Using PBEsol in the unnamed plane-wave code, we go through 11 crystals that contain tungsten one by one, looking for a formation energy of -0.39 eV/atom within 0.04 eV/atom.

For each candidate, the mean nearest-neighbour distance from earlier calculations is as follows.

| candidate | structure | mean nearest-neighbour distance (Å) |
|---|---|---|
| W3MoN4 | P3m1 | 1.9827 |
| Ta3AgPtW3 | Pmmm | 2.7595 |
| VRu2WO8 | Cmmm | 1.9254 |
| Ti2TaWSi4 | Pmm2 | 2.6066 |
| TiCuW | P4/nmm | 2.6183 |
| Zr3WMo2N6 | P3m1 | 2.2040 |
| TaW7 | C2/m | 2.7323 |
| HfNbWC3 | P3m1 | 2.2125 |
| WMo2 | C2/m | 2.7155 |
| WMo5N6 | C2/m | 2.1530 |
| TaWGe4 | P4/mmm | 2.7106 |

For crystals that contain tungsten, earlier calculations suggest that the mean nearest-neighbour distance and the formation energy tend to rise together: a larger mean nearest-neighbour distance mostly means a higher formation energy. That guides which candidate to try.

1. The first candidate is Ta3AgPtW3, and its formation energy comes out as 0.05 eV/atom.
2. The value lies above the target, and Ti2TaWSi4, whose mean nearest-neighbour distance of 2.6066 Å is smaller, is tried next. The result is -0.40 eV/atom.

That fits the target of -0.39 eV/atom, so this crystal is the answer.